Among 11 crystals that contain chromium, one is wanted with a maximum zone-centre phonon frequency without LO shift of 520.1 cm⁻¹, give or take 20.0 cm⁻¹. The maximum zone-centre phonon frequency without LO shift comes from PET-OMat-S calculations in UPET, run for one candidate at a time. The bulk modulus of each candidate comes from earlier calculations and is collected in the following table.

```
candidate          bulk modulus (GPa)
CrWN (P4/nmm)                   309.1
TaV2CrC4 (C2/m)                 250.9
LaCrSO2 (P4/mmm)                129.0
ZrCrN2 (P4/mmm)                 201.6
Cr4MoN5 (P-6m2)                 353.3
CaCr4CoO8 (F-43m)               155.7
Eu2MnCrBi4 (Imm2)                32.8
CrCd2Pt2Ru (R3m)                 49.6
HfCrN2 (P3m1)                   130.9
HfTi2CrN4 (P2/m)                251.9
NbCrC2 (P4/mmm)                 209.8
```

As a guide, earlier results show that crystals that contain chromium with a higher bulk modulus mostly have a higher maximum zone-centre phonon frequency without LO shift.

First up is Cr4MoN5, with a result of 642.0 cm⁻¹. Since the result is above the target, a crystal with a lower bulk modulus comes next. CrWN, at 309.1 GPa, gives 548.3 cm⁻¹. That is too high, so the next candidate has a lower bulk modulus: HfTi2CrN4, with 251.9 GPa. It gives 613.4 cm⁻¹. This does not follow the rule of thumb: HfTi2CrN4 moves away from the target. Other factors besides the bulk modulus play a part, so more candidates are tried. To bring the value down, a crystal with a lower bulk modulus is needed. ZrCrN2, with a bulk modulus of 201.6 GPa, gives 527.2 cm⁻¹. The result falls within the tolerance, so this crystal is the answer and no more candidates need checking.